At what biaxial strain in the (0001) plane does the volume per atom of Al2Ge2Te5 (P-3m1) come to 27.89 Å³, within 0.07 Å³? Calculations with rev-vdW-DF2 in VASP 6.6.1 will settle this. We should keep in mind that runs can only be made at the following settings: -2.4, -1.2, 0, +1.2 and +2.4 %.

Starting at 0 %, we find 27.17 Å³.

The value so far is too low. Since stretching a crystal usually gives it more volume, the next setting should lie on the side this indicates, and so we take +2.4 %, which gives 27.89 Å³. With this the target of 27.89 Å³ is reached within the tolerance, and the search ends after two runs.